# Search over biaxial strain in the (111) plane for a target strain normal to the plane in Li2Se (antifluorite)

This section describes a search for the biaxial strain in the (111) plane that brings the strain normal to the plane of Li2Se (antifluorite) to 0.72 %, within a tolerance of 0.10 %. All runs used PBEsol in GPAW 26.7.0. Runs could be performed only at -2, -1, +1 and +2 %.

The search begins at -2 %, with a result of 0.95 %. Our value is too high. We know that a crystal that is stretched in a plane usually gets thinner across it, so the next setting to try is +1 %, and it yields -0.46 %. The results at -2 % and +1 % bracket the target. A run at -1 %, in between, yields 0.47 %. The search ends without a setting that satisfies the tolerance. Although the target of 0.72 % falls between the results at -2 % and -1 %, both miss it by more than the tolerance. The nearer result is that of -2 %, at 0.95 %, and interpolating linearly gives about -1.5 %.